Calculations with rigid-ion Morse in LAMMPS determine the pressure at which the mean nearest-neighbour distance of SiO2 (rutile) comes to 1.809 Å, within 0.001 Å. Runs can be performed at 0, 4, 8 and 16 GPa and at no other setting.

Starting at 0 GPa gives 1.812 Å. Because pressure usually brings the atoms closer together, a value that is too high calls for a move to 4 GPa. That setting gives 1.809 Å. The result is within the tolerance, so the search stops here, after two runs.